Using VASP with PBE, a series of runs is made to locate the strain along [001] under uniaxial stress at which the volume per atom of EuAlGa3 (I4mm) matches 21.104 Å³ to within 0.010 Å³. Runs may be carried out at 0, +0.8, +1.6 and +2.4 %, and at no other settings.

Starting at +1.6 % yields 21.038 Å³. It is known that stretching a crystal usually gives it more volume. With the present value too low, the search therefore moves to +2.4 %, which returns 21.103 Å³. The target is reached to within tolerance, and the search ends.